# Search among films that contain calcium for a set band gap

This entry records a search among 10 films that contain calcium for one with a band gap of 1.353 eV, within 0.200 eV. Candidates are calculated one after another with PBEsol, using Quantum ESPRESSO.

Previously calculated values of the mean nearest-neighbour distance are as follows for each candidate.

\begin{tabular}{lrrr}
\hline
candidate & crystal structure & film & mean nearest-neighbour distance (Å) \\
\hline
CaLiP(10-10) & P-62m & 6.0 Å & 2.636 \\
CaHgSb(10-10) & P-62m & 6.9 Å & 3.075 \\
CaAl2Si2(11-20) & P-3m1 & 4.1 Å & 2.557 \\
Ba2CaF6(11-20) & P-3m1 & 6.3 Å & 2.419 \\
CaIn2P2(11-20) & P6\_3/mmc & 6.0 Å & 2.562 \\
Ca2BrN(11-20) & R-3m & 7.3 Å & 2.431 \\
Ca3SeS2(11-20) & P-6m2 & 6.0 Å & 2.692 \\
CaHg(110) & CsCl type & 10.5 Å & 3.165 \\
CaTe(110) & rock salt & 11.1 Å & 3.085 \\
KCaCO3F(11-20) & – & 8 Å, O at the surface & 1.764 \\
\hline
\end{tabular}

The choice is guided by earlier results for films that contain calcium: in these, the band gap is mostly smaller where the mean nearest-neighbour distance is larger.

1. CaLiP(10-10) is tried first and gives 0.743 eV.
2. The result falls short of the target, so a crystal with a smaller mean nearest-neighbour distance is needed. CaAl2Si2(11-20), with 2.557 Å, gives 0.700 eV.
3. The result for CaAl2Si2(11-20) moved away from the target, against the rule of thumb, so the mean nearest-neighbour distance is not all that counts. As the result is too low, the search moves to a smaller mean nearest-neighbour distance, choosing Ca2BrN(11-20) (2.431 Å). This gives 1.288 eV.

That matches the target of 1.353 eV, and the search stops after three runs.